Which of 8 crystals with the half-Heusler structure has an entropy at 298 K of 31.65 J/(K·mol of atoms), within 0.50 J/(K·mol of atoms)? The entropy at 298 K is calculated with r2SCAN in VASP 6.6.1, one candidate at a time.

Earlier calculations give the mean nearest-neighbour distance of all candidates. They are collected in the following table.

```
candidate  mean nearest-neighbour distance (Å)
PtIrSi                                  2.4436
InNiSb                                  2.6946
InNiSn                                  2.6712
CoPtSi                                  2.3673
PdPtSi                                  2.4654
PtRhSi                                  2.4353
NiSiGe                                  2.3988
InNiBi                                  2.7645
```

For crystals with the half-Heusler structure, a larger mean nearest-neighbour distance has mostly been found together with a higher entropy at 298 K in earlier results. The next candidate was selected on this basis.

For InNiSn, taken first, the entropy at 298 K is found to be 38.19 J/(K·mol of atoms). Since the result is too high, PtIrSi follows, its mean nearest-neighbour distance being smaller at 2.4436 Å. It gives 29.37 J/(K·mol of atoms). The target corresponds, by a straight line through the two latest results, to a mean nearest-neighbour distance of about 2.5024 Å. PdPtSi is closest at 2.4654 Å. It gives 31.52 J/(K·mol of atoms). This crystal is the one sought, and the search ends here.